Our goal is to find, among 13 crystals of space group Fm-3m, a crystal with a density of 3.05 g/cm³, to within 0.20 g/cm³. The density is calculated with PBEsol in VASP, one candidate at a time.

We don't have to calculate the mean atomic mass. It is already known for all candidates:

| candidate | mean atomic mass (u) |
|---|---|
| SrIrPb2O6 | 79.02 |
| RbLaV2O6 | 42.23 |
| BaCaLi2H6 | 19.73 |
| K2TaNbO6 | 44.80 |
| TaRuSn2O6 | 61.54 |
| Cs2KSbI6 | 118.81 |
| Ba2NaClO6 | 42.91 |
| AlMo3 | 78.71 |
| AgW3 | 164.85 |
| Ag2SeBr6 | 86.02 |
| SrRu2SnO6 | 50.45 |
| HfVF6 | 42.93 |
| Na2LiAlH6 | 8.60 |

Among crystals of space group Fm-3m, earlier results show that a higher mean atomic mass mostly comes with a higher density. This guides which candidate we try next.

1. Starting with Ag2SeBr6, the density is 5.32 g/cm³.
2. The result exceeds the target. The next choice, TaRuSn2O6, has a lower mean atomic mass of 61.54 u and gives 8.19 g/cm³.
3. That went the wrong way: TaRuSn2O6 took us away from the target. The mean atomic mass is only a rough guide. Since the value is too high, a candidate with a lower mean atomic mass is chosen, namely BaCaLi2H6 (19.73 u). The calculation gives 3.04 g/cm³.

That matches the target of 3.05 g/cm³, and we can stop after three runs.